The question addressed was at what biaxial strain in the (001) plane the mean nearest-neighbour distance of W2B (I4/mcm) would be 2.3812 Å, with a tolerance of 0.0020 Å. It was answered by a series of PET-OMat-S calculations in UPET. Only the settings -3, -2, -1 and 0 % were accessible to the calculations.

The initial setting was 0 %, for which 2.3913 Å was obtained.
The current value was too high, and because stretching a crystal usually moves its atoms apart, the search turned to the side this implied. At -1 % the result was 2.3801 Å.
The value was within the tolerance, so the search concluded after two runs.
Interpolating between the runs, the setting for precisely 2.3812 Å was estimated at about -0.90 %.